Calculations with PBE in VASP are used to find at which biaxial strain in the (0001) plane the volume per atom of NiPt (R-3m) equals 13.9 Å³, within 0.1 Å³. Calculations are available only at -1, 0, +1 and +2 %.

Starting at -1 %, the result is 13.4 Å³. The value found up to this point is too low. Stretching a crystal usually gives it more volume, so the search moves to 0 %, where the result is 13.6 Å³.

The direction was right, but the step was too short. A run at +2 %, further along, gives 13.9 Å³. That is close enough to the target of 13.9 Å³, and the search stops here.